The task was to find, among 13 crystals of space group P1 that contain selenium, one whose volume per atom was 22.372 Å³ within 0.300 Å³. Candidates were calculated one at a time with PET-MAD-S 1.6 in UPET. For guidance, the mean atomic mass was already available for every candidate, as listed.

<table>
<tr><th>candidate</th><th>mean atomic mass (u)</th></tr>
<tr><td>Ga2In6Te6SeS</td><td>106.56</td></tr>
<tr><td>Si3SnSe7S</td><td>65.65</td></tr>
<tr><td>Cu2HgSiTe3Se</td><td>102.19</td></tr>
<tr><td>Li2AsPSe4</td><td>54.46</td></tr>
<tr><td>Cd12TeSeS10</td><td>78.17</td></tr>
<tr><td>Hf2Sn2SeS7</td><td>74.82</td></tr>
<tr><td>ZnCu2SiSe3S</td><td>61.19</td></tr>
<tr><td>ZnAu2GeTe2Se2</td><td>118.14</td></tr>
<tr><td>ZnAg2GeTe2Se2</td><td>95.86</td></tr>
<tr><td>CdCu2SnSe2S2</td><td>72.53</td></tr>
<tr><td>ScAlCu2SeS3</td><td>46.77</td></tr>
<tr><td>Li2ZnGeTe2Se2</td><td>70.63</td></tr>
<tr><td>ZnCu2GeTe2Se2</td><td>84.78</td></tr>
</table>

The choice was guided by earlier results for crystals of space group P1 that contain selenium: a higher mean atomic mass mostly went with a larger volume per atom.

First, Ga2In6Te6SeS was calculated and gave 27.627 Å³.

This was too high, so the next candidate had a lower mean atomic mass: Li2ZnGeTe2Se2, at 70.63 u. It gave 26.476 Å³.

The result was above the target, so ScAlCu2SeS3 came next, at a lower mean atomic mass of 46.77 u. It gave 20.291 Å³.

The linear estimate pointed to a mean atomic mass of about 54.80 u. Among the remaining candidates, Li2AsPSe4 was nearest with 54.46 u, and it gave 22.348 Å³.

This was the crystal the search had been looking for, found after four runs.